Using PBEsol in the unnamed code, we search for the biaxial strain in the (001) plane at which the minimum optical phonon frequency of YPt3 (Cu3Au type) equals 116.1 cm⁻¹ within 0.8 cm⁻¹. You can only run the calculation at the following settings: -1, 0, +1 and +2 %.

The calculation at 0 % comes out at 124.0 cm⁻¹.

This value is above the target. With only one point, the direction is not yet clear, so we try +2 % next and get 107.5 cm⁻¹.

The linear estimate from the last two runs is about +1.0 %. Of the available settings, +1 % is nearest. It gives 116.4 cm⁻¹.

This is within the tolerance, so the search ends here.